This entry searches 10 crystals that contain aluminium for an effective hole mass of 0.10 mₑ within 0.02 mₑ, calculating one candidate at a time by PBE in Quantum ESPRESSO 7.5.

From earlier calculations, the candidates have the minimum direct gaps shown here.

```
candidate    structure  minimum direct gap (eV)
Al2In3As2P3        R3m                     0.50
Al2Ga3AsP4        Imm2                     1.41
MgAl2SnO6          R32                     1.55
AlIn5P6             Pm                     0.74
Al5GaSb2As4         P1                     0.84
Al2AsP           P-4m2                     1.49
Al4GaSb5           R3m                     0.53
Al2B3Sb5            C2                     1.30
ScAl2InN4         P3m1                     1.62
Al5Ga2As5P2        R3m                     1.13
```

For crystals that contain aluminium, earlier results show that a larger effective hole mass mostly comes with a larger minimum direct gap. This guides my choice among the candidates.

Al2Ga3AsP4 comes first and gives 0.34 mₑ. Since the result lies above the target, I choose a candidate with a smaller minimum direct gap. It is Al5GaSb2As4 (0.84 eV), and the result is 0.17 mₑ. The linear estimate through the last two points is a minimum direct gap of 0.61 eV. The nearest candidate still open is Al4GaSb5, with 0.53 eV. The result is 0.11 mₑ. This is the crystal I was looking for.